At which pressure does CdSiAs2 (P3m1) reach a Fermi velocity of 3.99 ×10⁵ m/s, to within 0.02 ×10⁵ m/s? This is settled by r2SCAN calculations run in VASP 6.6.1. For the structures, a prior LDA relaxation was used. We can run at 0, 1, 2 and 3 GPa, with nothing in between.

First run at 0 GPa: 3.79 ×10⁵ m/s. With the starting run at the edge of the range and its value too low, all remaining candidates lie on one side. Result for 1 GPa: 3.98 ×10⁵ m/s. That is within tolerance, so the search stops here.